The question is which of 9 crystals with the rutile structure has an effective electron mass of 0.33 mₑ, within 0.02 mₑ. The effective electron mass is calculated with r2SCAN in VASP 6.6.1, one candidate at a time. The table below lists the candidates together with their minimum direct gap, taken from earlier calculations.

| candidate | minimum direct gap (eV) |
|---|---|
| SiO2 | 6.482 |
| K2O | 0.974 |
| CdCl2 | 3.132 |
| SnO2 | 1.732 |
| CaBr2 | 5.010 |
| PbCl2 | 3.590 |
| CaCl2 | 5.946 |
| MgCl2 | 5.568 |
| HfO2 | 4.469 |

In earlier results for crystals with the rutile structure, the minimum direct gap and the effective electron mass mostly rise together, and this relation guided which candidate came next.

Starting with CaCl2, the calculation gives an effective electron mass of 0.90 mₑ. Since the value exceeds the target, the next candidate is SnO2, whose minimum direct gap is smaller at 1.732 eV. Its result is 0.21 mₑ. The value being too low, the search turns to CdCl2, which has a larger minimum direct gap (3.132 eV). Its calculated value is 0.33 mₑ. Its result meets the target of 0.33 mₑ within the tolerance, which identifies it as the crystal sought.